Choosing the pressure that gives ZnHgS2 (R3m) a wanted band gap

The question is at which pressure the band gap of ZnHgS2 (R3m) reaches 0.301 eV, within 0.008 eV. Calculations with PBEsol in FLEUR answer it. The geometries come from an earlier relaxation with PBE, a separate method. We can run calculations at the following settings only: 0, 2, 4 and 6 GPa.

A first calculation at 0 GPa yields 0.236 eV.

The first run was made at a setting at one end of the range, and its value was too low, so only settings on one side remain. The next run therefore uses 4 GPa, which gives 0.349 eV.

The last two runs define a straight line. That line meets the target at about 2.3 GPa. The next run is at the nearest available setting, 2 GPa, and gives 0.296 eV.

This is within the tolerance of the target. The search stops here.

Here is the complete list of runs described above. They appear in the order in which they were carried out.

```
pressure (GPa)  band gap (eV)
0                       0.236
4                       0.349
2                       0.296
```